I want to find the biaxial strain in the (0001) plane at which Ga4SeS3 (P3m1) has a band gap of 1.28 eV, within 0.02 eV. For this, I run PBE+D3(BJ) calculations in VASP. I can run the calculations only at the following settings: 0, +0.5, +1 and +1.5 %.

I start at 0 %. The result is 1.39 eV.

Because the starting setting was already at the edge of the range and its result was too high, the search can only move in one direction. I take +0.5 % and obtain 1.28 eV. This is within the tolerance, so I stop here.